Which of the 10 crystals of three elements has a Debye temperature of 262.8 K, to within 20.0 K? Calculations with PET-MAD-S 1.6 in UPET answer this, taking one candidate at a time.

For each candidate, the mean nearest-neighbour distance is available from earlier calculations. The values are these:

```
candidate	structure	mean nearest-neighbour distance (Å)
HfSi4C5	Cm	1.90
PtIrMo6	P-4m2	2.55
AlGa2Sb3	P3m1	2.66
Pb6Te5Se	P2/m	3.21
TaSiC2	R-3m	2.10
YGaN2	P-4m2	2.07
Si12GeC3	R3	1.99
Al2SbAs	Pmn2_1	2.52
Na4Br3F	Pm-3m	2.87
GaB2P3	Imm2	2.03
```

Among crystals of three elements, a larger mean nearest-neighbour distance has in earlier results mostly gone with a lower Debye temperature. The choice of candidates follows this rule.

1. The first run, on GaB2P3, yields 720.6 K.
2. The value is above the target, which calls for a larger mean nearest-neighbour distance. Na4Br3F, at 2.87 Å, gives 248.4 K.

This crystal is the one sought, and the search ends after two runs.